# Selection of crystals that contain germanium by shear modulus

Which of 10 crystals that contain germanium has a shear modulus of 26.4 GPa, to within 3.0 GPa? To answer this, the shear modulus is calculated for individual candidates in turn, using SevenNet-0 in SevenNet.

The table below lists the volume per atom of each candidate, as known from earlier calculations.

```
candidate       structure  volume per atom (Å³)
Co3W3Si2Ge            P-6                13.075
GeSn2N4               R3m                12.611
Y2SiGeO7               Cm                14.001
Hf2SiGeO8            C2/m                10.739
Si2GeSnO8            Amm2                 9.625
Ir4Si3Ge           Pmc2_1                14.931
SiGeSn2O8              P2                10.405
Li2Al2SiGe3O12         P1                10.768
Cd2GeSnO6              R3                12.706
CoSiGe             P4/mmm                13.897
```

For crystals that contain germanium, earlier results indicate that the shear modulus is mostly lower where the volume per atom is larger. This trend is used to select the next candidate.

1. A first calculation, for Si2GeSnO8, gives 126.0 GPa.
2. The result lies above the target, so Ir4Si3Ge is taken next because of its larger volume per atom of 14.931 Å³. It gives 28.3 GPa.

The search is therefore complete, with this crystal as the result after two runs.